Calculations with PBEsol in VASP are used to find the shear strain between [110] and [001] at which the minimum direct gap of BaCaTi2O6 (P4/mmm) comes to 1.87 eV, to within 0.01 eV. Calculations are available only at 0, +2.25, +4.5 and +6.75 %.

The search begins at 0 %, where the result is 2.06 eV. A value that is too high at the very edge of the range leaves only one direction open. Accordingly, +4.5 % is tried next, with a result of 1.95 eV. On a linear estimate from the last two points, the target would be met at about +7.8 %. A run at +6.75 %, the nearest setting available, gives 1.86 eV. The result meets the target of 1.87 eV within the tolerance, so the search stops after three runs.